Tuning the volume per atom of GeO2 (Fd-3m) by biaxial strain in the (110) plane

This search finds the biaxial strain in the (110) plane for which GeO2 (Fd-3m) reaches a volume per atom of 21.662 Å³, with a tolerance of 0.040 Å³. Runs use PBEsol in GPAW. Permitted settings for the runs are -2, -1, 0, +1 and +2 %. Intermediate values are not available.

The first run, at -1 %, gives 21.259 Å³. The value is too low. Since stretching a crystal usually gives it more volume, the next run uses +1 %, which gives 21.662 Å³. This is close enough to 21.662 Å³. The search is complete.